This search looks for the biaxial strain in the (001) plane that brings the strain normal to the plane of Cr6InSi (Pm-3) to -0.6 %, within 0.1 %, using r2SCAN in VASP. We can run at -2, -1, +1 and +2 %, nothing in between.

At -2 % the result is 1.3 %. Current result too high, and a crystal that is stretched in a plane usually gets thinner across it, so the search moves to -1 %. Result: 0.6 %. A linear estimate from the last two runs points to about +0.7 %. The closest available setting, +1 %, gives -0.6 %. Close enough to -0.6 %, and the search stops here.